# Search among crystals that contain sulfur for a specified Young's modulus

The question is which of 8 crystals that contain sulfur has a Young's modulus of 105.2 GPa, within 2.0 GPa. Candidates were calculated one after another with PET-OMAD-S using UPET. The following table gives the volume per atom of the candidates, taken from earlier calculations.

```
candidate,structure,volume per atom (Å³)
Zn3CdSeS3,Cm,21.300
SiGe3S8,R-3m,18.313
GaAgHg2S4,Pmn2_1,23.061
Be4TeS3,P-43m,16.032
Ge4SeS7,R3m,19.143
NbAu3Se2S2,Cmm2,26.296
LaYS2,P4/mmm,22.547
MgHg2S3,I-4m2,24.299
```

For crystals that contain sulfur, earlier results indicate that the Young's modulus is mostly lower where the volume per atom is larger. This was taken into account when the candidates were chosen. For Be4TeS3, the first candidate, the calculation gave 129.6 GPa. As the value exceeded the target, SiGe3S8, whose volume per atom is larger at 18.313 Å³, was calculated next and gave 104.8 GPa. This crystal is thus the one that was looked for, and no further candidates were calculated.